### Matching a target formation energy among crystals of space group I-4m2

The search looked for a formation energy of -0.6687 eV/atom, within 0.0800 eV/atom, among 11 crystals of space group I-4m2. Each candidate was calculated in turn in CP2K at the PBE level. Earlier calculations had given the volume per atom for each candidate, listed in the table below.

```
candidate   volume per atom (Å³)
NbSiO4                      11.3
ZrCoNiSi2                   13.8
HfTi2TaN4                   10.4
ZrSi4Ge5                    23.5
In3AsP2                     27.7
Si2GeSnO8                   10.5
Si3GeC2                     13.4
ScAl2N3                     11.9
Al5SbAs2P2                  23.7
ScInGeTe4                   30.9
TaAl2Ru                     15.4
```

Among crystals of space group I-4m2, a larger volume per atom had mostly gone with a higher formation energy in earlier results. The choice was guided by this. The calculation for ZrSi4Ge5, the starting candidate, gave 0.1575 eV/atom. To bring the value down, TaAl2Ru was calculated next, its volume per atom being 15.4 Å³ and thus smaller. The result was -0.3381 eV/atom. The result was too high, so a crystal with a smaller volume per atom was taken next: ScAl2N3, whose volume per atom is 11.9 Å³. It gave -1.4391 eV/atom. The straight line through the last two points reached the target at a volume per atom near 14.3 Å³. The next candidate was therefore ZrCoNiSi2, whose volume per atom is 13.8 Å³. It gave -0.7807 eV/atom. The search stopped at this point. Its guiding rule, applied to the results obtained so far, pointed to a volume per atom between 13.8 Å³ and 15.4 Å³. No untried candidate had a volume per atom in that interval. The nearest value found was -0.7807 eV/atom, for ZrCoNiSi2.